This section looks for the biaxial strain in the (0001) plane that brings the mean nearest-neighbour distance of MgZnHg6Te6SeS (R3m) to 2.6238 Å within 0.0010 Å. Each run is a PBEsol calculation in VASP. Calculations are limited to this set: -1.5, -0.75, 0, +0.75 and +1.5 %.

Starting at -0.75 %, we obtain 2.6302 Å. We know that stretching a crystal usually moves its atoms apart. With the current value too high, that points towards -1.5 %, and the run there gives 2.6234 Å. This value is close enough to the target, and we stop after two runs.